At which pressure would the lattice parameter c of BN (P-6m2) come to 5.95 Å, within 0.03 Å? We answered this with vdW-DF-cx runs in VASP. The search was limited to the settings for which runs were possible, namely 0, 2, 4 and 8 GPa.

Starting at 0 GPa, we obtained 6.38 Å. So far the value had been too high. As pressure usually shortens the lattice parameters, the search continued at 2 GPa, where the result was 6.12 Å. Following a straight line through the previous two runs to about 3.3 GPa, we ran at the nearest setting, 4 GPa, and obtained 5.94 Å. This was within the tolerance, and the search ended after three runs.